Matching a wanted elastic constant C33 within a set of crystals that contain cadmium

The task is to find, among 12 crystals that contain cadmium, one whose elastic constant C33 is 56 GPa, within 8 GPa. Candidates are calculated one after another with MACE-MPA-0+D3(BJ) in MACE. The candidates and their mean nearest-neighbour distance, as found in earlier calculations, are these:

```
candidate           mean nearest-neighbour distance (Å)
Al2CdSiO6 (P-3m1)                                1.8444
Sc2Zn2CdO6 (R3m)                                 2.0317
CdAg2SiTe4 (I-42m)                               2.6335
GaInCdSe4 (I-4)                                  2.4982
CdPb3O4 (P4mm)                                   2.3100
Zn2Cd2Te3Se (R3m)                                2.6605
Cd2SiSnO6 (R3)                                   1.9295
Be3Cd3Se5S (P3m1)                                2.3224
Zn2Al2CdO6 (R3m)                                 1.9559
Mg3Cd3Se5S (P3m1)                                2.5650
ZnCd4TeSe4 (R3m)                                 2.6200
HfCdCl6 (R3)                                     2.4842
```

Earlier results for crystals that contain cadmium point to a trend. A larger mean nearest-neighbour distance mostly comes with a lower elastic constant C33, so we pick candidates accordingly.

First up is Sc2Zn2CdO6, which gives 218 GPa. The value is above the target. A larger mean nearest-neighbour distance is therefore sought, and Mg3Cd3Se5S (2.5650 Å) is calculated next, giving 75 GPa. From the last two results, a linear estimate places the target at a mean nearest-neighbour distance of about 2.6359 Å. Among the candidates left, CdAg2SiTe4 with 2.6335 Å is nearest. It gives 51 GPa. CdAg2SiTe4 meets the target with 51 GPa, after three runs.